Finding the pressure that gives NbN (WC type) a chosen density

At what pressure does the density of NbN (WC type) reach 8.197 g/cm³, to within 0.010 g/cm³? We answer this with calculations using r2SCAN in VASP. Only the settings 0, 2.5, 5 and 10 GPa are open to calculation, and no values in between can be tried.

The search opens with a run at 0 GPa, which gives 8.173 g/cm³. So far the value is too low. Physics gives a clear hint here: pressure raises the density. Following that hint, we move to 5 GPa and obtain 8.294 g/cm³.

With the target between the values at 0 GPa and 5 GPa, the next setting is 2.5 GPa. There we find 8.234 g/cm³. Between 0 GPa and 2.5 GPa the result passes 8.197 g/cm³, but there is no setting in between to try, and neither end lies close enough. We report 0 GPa as the closest, with 8.173 g/cm³. A linear estimate places the target near 1.0 GPa.